Among 8 crystals of space group Pmm2 that contain sulfur, we look for a formation energy of -0.68 eV/atom, within 0.03 eV/atom. One candidate at a time, revPBE calculations in SIESTA 5.4.2 give the formation energy.

The known mean atomic mass of every candidate appears in the following table.

```
candidate,mean atomic mass (u)
KInTeS,78.4
CdHgSeS,106.0
KAlTeS,56.4
KScTeS,60.9
CdSnSeS,85.5
MgCdSeS,61.9
CaCdSeS,65.9
Pb2SeS,131.4
```

We choose candidates using a trend from earlier results for crystals of space group Pmm2 that contain sulfur: where the mean atomic mass is higher, the formation energy is mostly higher.

For MgCdSeS, the first candidate, we get -0.99 eV/atom. This is too low, so we move to a crystal with a higher mean atomic mass: CdSnSeS, with 85.5 u. It gives -0.40 eV/atom. A straight line through the last two results puts the target at a mean atomic mass of about 74.3 u. Of the crystals left, KInTeS comes nearest, with 78.4 u. It gives -0.78 eV/atom. We close the search with three runs done and no hit. The wanted crystal should have a mean atomic mass between 78.4 u and 85.5 u, according to the results and the search rule, but the list of untried candidates holds none in that range. The closest value belongs to KInTeS, at -0.78 eV/atom.